### Screening single layers by electron affinity

The task is to find, among 14 single layers, one whose electron affinity is 2.161 eV within 0.090 eV. The electron affinity comes from LDA calculations in GPAW 26.7.0, run for one candidate at a time. These runs start from structures that had already been relaxed with r2SCAN+D3(BJ).

Here is the band gap of each candidate, taken from earlier calculations:

```
candidate,band gap (eV)
InBr3,2.89
ZrSn3S8,0.62
PbI2,2.37
CdCl2,3.90
CdMoTeO6,3.05
ZnPS3,2.07
SbI3,2.15
Al2GaTe3,1.69
WS2,1.83
BiSb5Te9,0.70
SiP,1.73
Zr2Se3S,0.40
HfS3,0.91
AlCl3,5.54
```

Among single layers, a larger band gap has mostly gone with a smaller electron affinity in earlier results, so the next candidate is chosen accordingly. For Al2GaTe3, the first candidate, the result is 3.284 eV. Too high. The next candidate is CdMoTeO6, whose band gap is larger at 3.05 eV, and it gives 5.126 eV. Against the rule of thumb, CdMoTeO6 took the value further from the target. Clearly the band gap does not decide everything, and the search continues. To bring the value down, the next candidate has a larger band gap: AlCl3 (5.54 eV). The result is 2.197 eV. That matches the target within the tolerance, so the search stops with this crystal.